## How the strain along [0001] under uniaxial stress sets the volume per atom of TiReSi (P-62m)

This section asks which strain along [0001] under uniaxial stress gives TiReSi (P-62m) a volume per atom of 14.67 Å³, within 0.01 Å³. Each run is an optB88-vdW calculation in VASP. Runs can be carried out at 0, +1, +2 and +3 % but not in between or beyond these settings.

Our first run is at 0 % and gives 14.53 Å³. So far the value is too low. Since stretching a crystal usually gives it more volume, the next run moves to the side that this points to, with +1 %, and gives 14.60 Å³. A straight line through the last two runs reaches the target at about +2.0 %. The nearest available setting is +2 %, which gives 14.68 Å³. The result falls within the tolerance, which completes the search in three runs.